### Finding the pressure that gives InCuO2 (P4mm) its wanted density

At which pressure does the density of InCuO2 (P4mm) reach 6.937 g/cm³, within 0.040 g/cm³? Calculations with PBE in VASP answer this. The available runs use 0, 1.5, 3 and 6 GPa, and nothing lies in between.

The first run, at 0 GPa, gives 6.645 g/cm³. So far the value is too low. We know that pressure raises the density. This points to 3 GPa as the next setting, and it yields 7.121 g/cm³. The last two runs, joined by a straight line, point to about 1.8 GPa. At 1.5 GPa, the nearest available setting, we find 6.910 g/cm³. This lies within the tolerance, so the search stops after three runs.

The table below lists every run described above, in the order in which we make them.

```
pressure (GPa)  density (g/cm³)
0                         6.645
3                         7.121
1.5                       6.910
```